**Finding a wanted effective electron mass among crystals that contain yttrium**

I sought, among 11 crystals that contain yttrium, a crystal with an effective electron mass of 0.19 mₑ within 0.02 mₑ. The effective electron mass was computed with LDA in SIESTA, one candidate at a time.

I begin with the band gap of the candidates, known from earlier calculations and given in the table below.

```
candidate         band gap (eV)
Y3ScO6 (R3)                4.50
YGaN2 (Cm)                 1.45
YAl3O6 (R3)                5.22
YInO3 (R32)                2.58
YTlO3 (R32)                1.09
YGa2N3 (I-4m2)             1.17
YScIn2N4 (Pmm2)            1.47
Y2ScInN4 (P2/m)            0.64
YZn3As2P (P-6m2)           0.66
YGa5N6 (P-3m1)             0.40
Y2CuAgO4 (P-6m2)           2.47
```

To choose among the candidates, I rely on a trend seen in earlier results for crystals that contain yttrium: where the band gap is larger, the effective electron mass is mostly larger as well.

1. For Y3ScO6, the first candidate, I obtain 0.69 mₑ.
2. Since the value exceeds the target, the next candidate should have a smaller band gap. I chose YZn3As2P (0.66 eV) and obtained 0.09 mₑ.
3. The straight line through the previous two points meets the target at a band gap near 1.30 eV. I chose YGa2N3, at 1.17 eV, as the nearest remaining candidate and found 0.20 mₑ.

That matches the target of 0.19 mₑ, and the search among the crystals is complete.